Finding the biaxial strain in the (0001) plane that gives VPt4Ge (P-6m2) a chosen in-plane stress

The question here is at which biaxial strain in the (0001) plane the in-plane stress of VPt4Ge (P-6m2) reaches 9.08 GPa, to within 0.90 GPa. We answer it with r2SCAN calculations in VASP. The runs are restricted to -2.4, -1.2, +1.2 and +2.4 %. No other settings can be used.

The first run, at −2.4 %, gives −10.09 GPa. As more stretching needs more tensile stress, and the result so far is too low, −1.2 % is tried next. It yields −4.99 GPa. Drawing a straight line through the last two results puts the target at roughly +2.1 %. We therefore run at +2.4 %, the closest setting available, and get 8.73 GPa. This meets the target of 9.08 GPa within the tolerance, so no further runs are needed.

For reference, all runs are set out here in chronological order.

| strain (%) | in-plane stress (GPa) |
|---|---|
| −2.4 | −10.09 |
| −1.2 | −4.99 |
| 2.4 | 8.73 |